Screening point defects in crystals that contain aluminium for a target defect formation energy

This study searches among 10 point defects in crystals that contain aluminium for one with a defect formation energy of -1.80 eV, to within 0.40 eV, calculating candidates one by one with PBE in the unnamed plane-wave code. Earlier calculations provide the maximum shift of a host atom for every candidate. These values are collected in the following table.

| candidate | crystal structure | defect | max. shift of a host atom (Å) |
|---|---|---|---|
| Al8CoCuRu2 | P4/mmm | Ru vacancy (next to 8 Al and 2 Co), cell of 23 atoms | 0.066 |
| Y2AlSi2 | Immm | Al-on-Y antisite, cell of 35 atoms | 0.082 |
| AlP | zinc blende | Al interstitial, cell of 55 atoms | 0.099 |
| TaAlN2O | Cc | N vacancy (next to 1 Al and 2 Ta), cell of 39 atoms | 0.200 |
| Al3Ga5N8 | P3m1 | Al-on-Ga antisite (site 5 of 5), cell of 48 atoms | 0.062 |
| Al13Os4 | C2/m | Al vacancy (site 4 of 7), cell of 33 atoms | 0.569 |
| AlInBiAs | Pm | In-on-Al antisite (site 1 of 2), cell of 32 atoms | 0.159 |
| Al2O3 | Pbcn | Al vacancy, cell of 39 atoms | 0.229 |
| Zn2Al3InO8 | Cm | Al vacancy (site 2 of 3), cell of 27 atoms | 0.903 |
| Be2Al3GaO8 | Pm | Al vacancy (site 1 of 3), cell of 41 atoms | 0.264 |

Earlier results for point defects in crystals that contain aluminium show that those with a larger maximum shift of a host atom mostly have a higher defect formation energy. This trend guides the choice of the next candidate.

The search starts with the Ru vacancy in Al8CoCuRu2. Its calculated defect formation energy is 2.47 eV. The value is above the target. The next candidate therefore has a smaller maximum shift of a host atom: the Al-on-Ga antisite in Al3Ga5N8, at 0.062 Å, gives -1.87 eV. That value is close enough to the target of -1.80 eV, so this crystal is the one sought.